HfPtSe2S2 (single layer): biaxial strain in its plane required for a given film height

The question was at which biaxial strain in its plane the film height of HfPtSe2S2 (single layer) would be 2.98 Å, with a tolerance of 0.01 Å. It was answered by runs with SevenNet-0 in SevenNet 0.13.0. Calculations could be carried out only at 0, +0.8, +1.6 and +3.2 %.

At 0 %, the starting point, the result was 3.05 Å. The value from the first run was too high, and that run had already used a setting at the limit of the range. This left settings on one side only. The run with +0.8 % gave 3.01 Å. From the last two runs, a linear estimate placed the target at roughly +1.40 %. The nearest setting available was +1.6 %, which gave 2.98 Å. The result lay within the tolerance around the target of 2.98 Å, so no further run was made.